Finding the share of Ge replaced by Si at which Ni2PdPtGe4 (Pm) has a given bulk modulus

The task is to find the share of Ge replaced by Si at which Ni2PdPtGe4 (Pm) has a bulk modulus of 121.55 GPa. A deviation of 2.00 GPa is allowed. Each run is a calculation with MACE-MPA-0, done in MACE. The allowed settings are 0, 25, 50 and 75 %. We cannot run a calculation at any other setting.

We start at 50 %. The result is 140.41 GPa. We are too high, but one run cannot show the way. The next run is at 75 %. It gives 156.99 GPa. Draw a straight line through the last two results. It meets the target near 22 %. We run at 25 %, the closest setting. The result is 128.81 GPa. This is closer, but the target is not yet reached. We go further, to 0 %. There we get 122.15 GPa. The target of 121.55 GPa is reached within the tolerance. The search ends after four runs.